I wanted to find the strain along [0001] under uniaxial stress at which Ba3AsPO8 (R3m) has a minimum direct gap of 4.30 eV (tolerance 0.01 eV), so I ran VASP 6.6.1 with PBE at several settings. Any run I do has to be at one of 0, +1.5, +3 and +4.5 %, as no other settings are possible.

At +4.5 %, the first result was 4.18 eV. The value from my first run was too low, and that run had used the last setting available in that direction. That left one side only, so I tried +3 % and got 4.23 eV. From a linear estimate based on the last two results, the target should lie near +0.9 %. I ran the closest available setting, +1.5 %, and got 4.28 eV. Still not far enough, so I pushed on to 0 %, which gave 4.33 eV. I could not find a setting within the tolerance. The target, 4.30 eV, lies between what I got for 0 % and for +1.5 %, which are next to each other in the list. +1.5 % is closer, with 4.28 eV, and linear interpolation suggests the target would be reached near +0.9 %.

I have put all of these runs in a table below, in the order they were done.

```
strain (%),minimum direct gap (eV)
4.5,4.18
3,4.23
1.5,4.28
0,4.33
```